I used PBE in GPAW to find which of 10 crystals that contain aluminium reaches a Young's modulus of 112 GPa. The tolerance was 7 GPa, and each run covered one candidate.

I looked up the formation energy for each candidate in earlier calculations. The table below lists them.

| candidate | structure | formation energy (eV/atom) |
|---|---|---|
| Al3Co | Cu3Au type | -0.21 |
| InAlSb2 | P-4m2 | -0.15 |
| ScAlO3 | R-3 | -3.19 |
| Al4SbAsP2 | Cm | -0.43 |
| NbAlFe2 | Heusler | -0.40 |
| Al2BiAs | P-4m2 | -0.15 |
| Al3Sb2As | Imm2 | -0.26 |
| Al3Cu | Cu3Au type | -0.05 |
| AlGaIn2As4 | P-4m2 | -0.32 |
| AlP | wurtzite | -0.63 |

Earlier results for crystals that contain aluminium show that those with a higher formation energy mostly have a lower Young's modulus. I used that to choose among the candidates.

The first candidate is Al3Sb2As. Its Young's modulus comes out as 80 GPa.

That is too low. So the next candidate has a lower formation energy: AlP, at -0.63 eV/atom. It gives 115 GPa.

This is the one. The search among the crystals stops here.